# Finding the biaxial strain in the (111) plane that gives LaAlO3 (cubic perovskite) the wanted in-plane stress

To find out at which biaxial strain in the (111) plane the in-plane stress of LaAlO3 (cubic perovskite) equals 4.725 GPa within 0.900 GPa, a series of PBE runs was made in Quantum ESPRESSO. We only have calculations at -2, -1, +1 and +2 %, so those are the settings to choose from.

At +2 %, the first result is 8.103 GPa. The value so far is too high. Since more stretching needs more tensile stress, the next setting to try is +1 %, which gives 4.233 GPa.

That counts as a match for the target, and the search ends here after two runs. An interpolation between the runs puts the exact value of 4.725 GPa at about +1.13 %.